Dependence of the volume per atom of Sr2HfTiO6 (I4/m) on biaxial strain in the (001) plane

The aim was to find the biaxial strain in the (001) plane that brings the volume per atom of Sr2HfTiO6 (I4/m) to 12.605 Å³, within 0.010 Å³. The calculations used PBEsol in GPAW 26.7.0. Calculations are available only at -1.5, -1, -0.5 and 0 %.

The first run, at -1.5 %, gave 12.440 Å³.

So far the result is too low. It is known that stretching a crystal usually gives it more volume. The search therefore moves to -0.5 %. There the value is 12.611 Å³.

This meets the tolerance. In total, the search required two runs.

Between the runs, the value of 12.605 Å³ would be reached at roughly -0.535 %.